Question: at which share of Si replaced by Ge does the effective hole mass of SiO2 (P4_12_12) reach 2.61 mₑ, within 0.04 mₑ? Calculations with revPBE in SIESTA are used to find out. Geometries come from an earlier relaxation with r2SCAN. We can set up runs at 0, 25, 50, 75 and 100 % and at no other setting.

The first setting tried is 0 %, which gives 1.86 mₑ. Too low on the first run, which already used an extreme setting. The remaining choices all lie on one side. Trying 25 %: 2.36 mₑ. Right direction, too short a step. The next run at 50 % gives 2.60 mₑ. Target reached, and the search ends after three runs.